Which crystal, of 14 crystals of space group P4/mmm, reaches a linear thermal expansion coefficient at 300 K of 15.13 ×10⁻⁶/K, within 0.90 ×10⁻⁶/K? Candidates are calculated singly with PET-OMAD-S in UPET. Known values of the shear modulus, from earlier calculations:

| candidate | shear modulus (GPa) |
|---|---|
| VPt | 155.48 |
| Mg4SiPb | 30.60 |
| AgRu3 | 117.18 |
| Mg4SiGe | 38.74 |
| Na4SeS | 15.15 |
| NbW3 | 97.82 |
| NbRh | 75.53 |
| Mg4SiSn | 29.10 |
| CaPbS2 | 31.26 |
| PtRu | 162.55 |
| ScInN2 | 116.38 |
| SrCa2SbN | 47.84 |
| Na2BrCl | 13.57 |
| HfTaCN | 152.37 |

In earlier results for crystals of space group P4/mmm, shear modulus and linear thermal expansion coefficient at 300 K mostly move in opposite directions. A candidate with a higher shear modulus is therefore expected to have a smaller linear thermal expansion coefficient at 300 K. VPt comes first. Its linear thermal expansion coefficient at 300 K is 7.91 ×10⁻⁶/K. Below the target. AgRu3 has a lower shear modulus, 117.18 GPa, and gives 9.82 ×10⁻⁶/K. That is too low, so the next candidate has a lower shear modulus: NbW3, at 97.82 GPa. It gives 5.10 ×10⁻⁶/K. NbW3 goes against the rule of thumb: its result lies further from the target. The shear modulus alone does not decide. The search goes on. Since the value is too low, SrCa2SbN is tried next for its lower shear modulus of 47.84 GPa. It gives 14.63 ×10⁻⁶/K. A match. Search finished after four runs.